PBEsol calculations in VASP 6.6.1 locate the strain along [100] under uniaxial stress that gives TaWMo2N2 (P2_1/m) a density of 13.449 g/cm³, within 0.010 g/cm³. The setup permits calculations at -3, -1.5, 0, +1.5 and +3 % and at no other settings.

We start at -3 % and obtain 13.665 g/cm³.

The current result is too high, and stretching a crystal usually lowers its density. The search therefore tries -1.5 % next and obtains 13.592 g/cm³.

The straight line through the two latest runs hits the target at about +1.4 %. We take +1.5 %, the nearest setting, and obtain 13.450 g/cm³.

This meets the target: +1.5 % gives 13.450 g/cm³, after three runs.

The following table collects all runs from this study in the order they were carried out.

```
strain (%)  density (g/cm³)
-3                   13.665
-1.5                 13.592
1.5                  13.450
```